To find out which biaxial strain in the (001) plane gives TiSiO4 (Pnc2) a band gap of 2.826 eV, within 0.030 eV, we carry out a series of r2SCAN calculations in VASP. The geometries used here come from an earlier relaxation with PBE. Calculations are available only at the following settings: -3, -2, -1 and 0 %.

Starting at −1 %, the result is 2.772 eV. The value is below the target, but a single run does not show the direction, so we try −3 % next and obtain 2.994 eV. Since the results at −3 % and −1 % bracket the target, the next run is at −2 %, in between, and it yields 2.901 eV. The search ends without a match. The target of 2.826 eV lies between the results for −2 % and −1 %, two neighbouring settings, yet neither is close enough. Of the two, −1 % comes nearest, with 2.772 eV. Interpolating linearly between them places the target at roughly −1.4 %.